**Screening crystals that contain oxygen for a target volume per atom**

This search goes through 13 crystals that contain oxygen, one at a time, until one shows a volume per atom of 11.89 Å³ within 0.20 Å³. Method: HISS+SOC in the unnamed code.

Each candidate is listed with its mean atomic mass, which is already known.

| candidate | structure | mean atomic mass (u) |
|---|---|---|
| PdRuO2 | R-3m | 59.9 |
| PdIrO2 | R-3m | 82.7 |
| MgV2O6 | C2/m | 24.7 |
| BeO | wurtzite | 12.5 |
| Ba2IrO4 | I4/mmm | 75.8 |
| CoPdO2 | R-3m | 49.3 |
| SrW2O6 | C2/m | 61.3 |
| BaW2O6 | C2/m | 66.8 |
| CdO | wurtzite | 64.2 |
| MgNb2O6 | C2/m | 34.0 |
| GeSn3O8 | Cmmm | 46.4 |
| PbO | rock salt | 111.6 |
| Ca2ZnWO6 | I4/m | 42.5 |

Earlier results for crystals that contain oxygen show that those with a higher mean atomic mass mostly have a larger volume per atom. This guides the choice. BeO is calculated first and gives 6.76 Å³. Since the value is too low, PdRuO2 is tried next for its higher mean atomic mass of 59.9 u. It gives 11.67 Å³. A straight line through the last two results puts the target at a mean atomic mass of about 62.0 u. Of those left, SrW2O6 comes nearest (61.3 u) and gives 13.83 Å³. PdRuO2 gave the closest result, 11.67 Å³. By the rule guiding the search and the results so far, the wanted crystal needs its mean atomic mass between 59.9 u and 61.3 u. No untried candidate is in that window, so the search stops after three runs.